The biaxial strain in the (0001) plane required for a set strain normal to the plane in LiNbO2 (P6_3/mmc)

Exercise: at which biaxial strain in the (0001) plane does the strain normal to the plane of LiNbO2 (P6_3/mmc) reach 0.16 %, within 0.03 %? We answer this with PBE calculations in VASP. Consider only -1, -0.5, +0.5 and +1 %, since runs at any other setting are not possible here.

The run at +1 % returns -0.31 %. The value so far is too low. Since a crystal that is stretched in a plane usually gets thinner across it, the next setting is +0.5 %. It gives -0.16 %.

A straight line through the last two runs reaches the target at about -0.57 %. The nearest available setting is -0.5 %, which gives 0.16 %. This lies within the tolerance, and the search ends.